### Screening crystals that contain tin for a target net spin moment per atom

Among 12 crystals that contain tin, a crystal with a net spin moment per atom of 1.529 μB, within 0.040 μB, is sought. The candidates are calculated individually with r2SCAN in VASP.

For each candidate, the mean nearest-neighbour distance has already been calculated. These values are as follows.

| candidate | structure | mean nearest-neighbour distance (Å) |
|---|---|---|
| MgMn6GeSn5 | P6mm | 2.77 |
| V3Ge4Sn | P-43m | 2.48 |
| Co2Sn | P6_3/mmc | 2.51 |
| MnPd2Sn | Heusler | 2.77 |
| NbV2SnO8 | Immm | 1.97 |
| CuRu2Sn | Heusler | 2.67 |
| Co5AuSn6 | P-3m1 | 2.52 |
| MnRu2Sn | Heusler | 2.69 |
| MnNi2Sn | Heusler | 2.61 |
| CoNi6Sn | P4/mmm | 2.49 |
| MgMn6Ge3Sn3 | P-6m2 | 2.65 |
| MnPtSn | P4_2/mmc | 2.71 |

Earlier results for crystals that contain tin show that those with a larger mean nearest-neighbour distance mostly also have a larger net spin moment per atom. This relation guides the choice of the next candidate.

MnNi2Sn is calculated first. Its net spin moment per atom is 1.114 μB.

Since the value falls short of the target, the next candidate has a larger mean nearest-neighbour distance. This is MgMn6GeSn5 (2.77 Å), which yields 1.543 μB.

This is the crystal that was sought, and the search ends here.